We look for a crystal among 13 crystals that contain magnesium whose mean nearest-neighbour distance is 2.65 Å, to within 0.04 Å. Each candidate is calculated in turn, using r2SCAN+D4 in the unnamed plane-wave code. The following table gives the mean atomic mass of all candidates. These values were available before the search.

| candidate | structure | mean atomic mass (u) |
|---|---|---|
| Mg6Se5S | P-62m | 48 |
| MgZnO2 | R-3m | 30 |
| MgGaInO4 | Imma | 39 |
| Mg2SiO4 | spinel | 20 |
| Ca2MgN2 | Cc | 26 |
| MgZn3Cd2O6 | P31m | 45 |
| MgHg3S2O2 | P3m1 | 90 |
| Mg5SeS4 | R3m | 33 |
| MgCd5Te4Se2 | P3m1 | 105 |
| CaMg2Sb2 | P-3m1 | 66 |
| MgAl2O4 | Imma | 20 |
| SrMg2O3 | Immm | 31 |
| Mg2GaAgS4 | I-42m | 44 |

For crystals that contain magnesium, earlier results link the mean atomic mass and the mean nearest-neighbour distance. Where the mean atomic mass is higher, the mean nearest-neighbour distance is mostly larger. This guides the selection.

The search begins with MgZnO2, which gives a mean nearest-neighbour distance of 2.10 Å.

The target is higher than this result. A candidate with a higher mean atomic mass is therefore chosen. CaMg2Sb2, at 66 u, gives 2.92 Å.

From a linear estimate through the last two points, the target lies at a mean atomic mass of about 54 u. Mg6Se5S, at 48 u, comes closest and returns 2.67 Å.

This matches the target of 2.65 Å within the tolerance. It is the crystal that was sought.